The aim was to find the biaxial strain in the (0001) plane at which the mean nearest-neighbour distance of Ca4PdO6 (R-3c) came to 2.158 Å, within 0.001 Å. The runs used r2SCAN in VASP 6.6.1. Only a fixed set of settings was available for the simulations: -3.6, -2.4, -1.2 and 0 %.

The first run, at -2.4 %, gave 2.152 Å.

The value so far was too low. Since stretching a crystal usually moves its atoms apart, the next run used -1.2 %, which gave 2.158 Å. The value was within the tolerance of the target, which ended the search after two runs.